## Determination of the biaxial strain in the (001) plane at which Ca2In2O5 (Ima2) attains a specified volume per atom

The task is to find the biaxial strain in the (001) plane at which Ca2In2O5 (Ima2) has a volume per atom of 14.459 Å³, to within 0.020 Å³. The answer is sought through PBE calculations in the unnamed code. Results can be obtained at -1, -0.5, 0, +0.5 and +1 % and at no other setting.

A first run at 0 % gives 14.616 Å³.

The value so far is too high. Since stretching a crystal usually gives it more volume, the next setting is -0.5 %, which gives 14.520 Å³.

From the last two runs, a linear estimate puts the target at about -0.82 %. At -1 %, the nearest setting to this, the result is 14.424 Å³.

Between the adjacent settings -1 % and -0.5 % the result passes through the target of 14.459 Å³, but neither value is within the tolerance. The best available is -1 %, at 14.424 Å³. By linear interpolation the target would be reached at about -0.82 %.